**Screening crystals of space group P3m1 for a chosen minimum optical phonon frequency**

The task is to find which of 15 crystals of space group P3m1 has a minimum optical phonon frequency of 25.1 cm⁻¹, within 0.7 cm⁻¹. The minimum optical phonon frequency is calculated for one candidate at a time, with PET-OMat-S+D3(BJ) in UPET.

The mean nearest-neighbour distance of each candidate is known from earlier calculations. The table lists these values.

```
candidate    mean nearest-neighbour distance (Å)
Hf3SeS5                                   2.5518
Zn2HgTe3                                  2.6679
Mg3Te2Se                                  2.6673
In4SeS3                                   2.5672
Ga3AsN4                                   1.9599
Sn4SeS7                                   2.5967
GaIn5P6                                   2.4995
Zn3Te2Se                                  2.5422
MgSnN2                                    2.0533
AlGa2In3Sb6                               2.7181
Ga2InSb3                                  2.6826
HfSnSe3S                                  2.6544
In2TeSe                                   2.7562
Ga4B2Sb3As3                               2.3866
AlIn2SbAs2                                2.5859
```

Within crystals of space group P3m1, the minimum optical phonon frequency is mostly lower where the mean nearest-neighbour distance is larger. This rule from earlier results directs the search. Hf3SeS5 is calculated first. It gives 23.0 cm⁻¹. The result is too low. So the search turns to a smaller mean nearest-neighbour distance. The choice is Zn3Te2Se, at 2.5422 Å. Its result is 25.6 cm⁻¹. The tolerance is met. The search ends after two runs.